## The band gap of Ga2InAs3 (I-4m2) as a function of share of Ga replaced by Al: locating a target value

At what share of Ga replaced by Al does the band gap of Ga2InAs3 (I-4m2) reach 0.548 eV, to within 0.050 eV? We answer this with PBEsol calculations in VASP. Since calculations could be done at 0, 25, 50, 75 and 100 % only, the question must be answered among these values.

Starting at 0 %, we find 0.000 eV.

Starting from the end of the range gave a value that was too low. That leaves settings on one side only. With 50 % the result is 0.528 eV. This lies within the tolerance, so 0.548 eV counts as reached after two runs in total.